At which strain along [001] under uniaxial stress does Sb2AsPO10 (C2) reach a minimum direct gap of 2.12 eV, within 0.01 eV? We answer that by running PBE calculations in GPAW. The runs are limited to -1.5, -0.75, 0, +0.75 and +1.5 %, with nothing in between.

Starting at +1.5 %, we get 2.04 eV.

Too low on the first try, and that was at the end of the range, so there is nothing further in that direction. We go to +0.75 %, which comes out at 2.12 eV. That lands inside the tolerance around the target of 2.12 eV, so we stop.